One at a time, 9 crystals of space group Imm2 that contain arsenic are calculated with PBE0@PBE in GPAW until one reaches a band gap of 2.29 eV, within 0.05 eV. Structures come from a prior relaxation with PBEsol. The candidates and their known mean atomic masses:

| candidate | mean atomic mass (u) |
|---|---|
| Ga2InAsP2 | 65.2 |
| AlIn2AsP2 | 65.6 |
| Al2InSbAs2 | 73.4 |
| Al3As2P | 43.6 |
| Al4BSb2As3 | 58.7 |
| Ga5SbAs4 | 77.0 |
| Al3In2As5 | 68.5 |
| Al4BSbAs4 | 54.0 |
| Al2GaAs2P | 50.8 |

In earlier results for crystals of space group Imm2 that contain arsenic, those with a higher mean atomic mass mostly have a smaller band gap. The choice of candidate follows this trend. First calculated is Al2GaAs2P: 2.74 eV. Above the target. Next is Al4BSb2As3, whose mean atomic mass is higher at 58.7 u, giving 1.46 eV. A straight line through the last two results puts the target at a mean atomic mass of about 53.6 u. Of the remaining candidates, Al4BSbAs4 comes nearest, at 54.0 u, and gives 2.30 eV. This crystal is the one sought, and the search ends.